### Identifying a crystal with a specified electron affinity among films with (101) faces

We looked for an electron affinity of 3.089 eV, within 0.100 eV, among 13 films with (101) faces. One candidate at a time was calculated with PBE in VASP.

For each candidate, the band gap has been calculated previously. The values are collected below.

| candidate | crystal structure | film | band gap (eV) |
|---|---|---|---|
| Bi2SO2(101) | I4/mmm | 7.4 Å | 2.1 |
| Li4WO4(101) | I4/m | 5.9 Å | 1.4 |
| MgZnO2(101) | I4_1/amd | 7.7 Å | 1.4 |
| MgF2(101) | rutile | 5.2 Å | 5.9 |
| Cu2HgI4(101) | I-42m | 11.1 Å | 1.0 |
| Bi2TeO2(101) | I4/mmm | 11.5 Å | 0.6 |
| Cu2GeO4(101) | I-42m | 4.1 Å | 0.2 |
| In2CdSe4(101) | I-42m | 15.9 Å | 0.9 |
| CaCdF4(101) | P4/mmm | 9.5 Å | 4.1 |
| HfO2(101) | P4_2/nmc | 11.9 Å | 4.2 |
| CO2(101) | P4_12_12 | 9.9 Å | 4.7 |
| Bi2SeO2(101) | I4/mmm | 7.5 Å | 1.7 |
| PtS(101) | P4_2/mmc | 15.3 Å | 0.4 |

In earlier results for films with (101) faces, crystals whose band gap is larger mostly have a smaller electron affinity. We rely on this trend when selecting candidates.

The first candidate was MgZnO2(101), with an electron affinity of 4.048 eV. With the result above the target, we turned to Bi2SO2(101), whose band gap of 2.1 eV is larger. It yielded 2.900 eV. A straight line through the last two results puts the target at a band gap of about 2.0 eV. Of the remaining candidates, Bi2SeO2(101) comes nearest, at 1.7 eV, and it gave 3.041 eV. It is therefore the crystal that was looked for. The search required three runs.